The task is to find which of 10 crystals that contain selenium has a maximum zone-centre phonon frequency without LO shift of 223 cm⁻¹, within 7 cm⁻¹. For this, the maximum zone-centre phonon frequency without LO shift of one candidate after another is calculated with PBE+D4, using CP2K.

For each candidate, the mean nearest-neighbour distance has been calculated before. The values are as follows.

```
candidate   structure  mean nearest-neighbour distance (Å)
InSe         P6_3/mmc                                 2.67
Sb2Te2Se         R-3m                                 3.00
Li4SeS           R-3m                                 2.49
CaCuSeO          Pmmm                                 2.29
ZnIn2Se4          I-4                                 2.52
InSbSe3           R3m                                 2.78
GaSe            P-6m2                                 2.46
InAgSe2         I-42d                                 2.63
InCuSe2         I-42d                                 2.47
Zn3HgSe2S2       P3m1                                 2.42
```

The choice of candidates can be guided by earlier results for crystals that contain selenium. In those, the maximum zone-centre phonon frequency without LO shift was mostly lower when the mean nearest-neighbour distance was larger. A value of 325 cm⁻¹ is obtained for Zn3HgSe2S2, the first candidate. A larger mean nearest-neighbour distance should bring the value down, so InSe is chosen, with 2.67 Å. Its result is 226 cm⁻¹. The crystal that was sought has thus been found.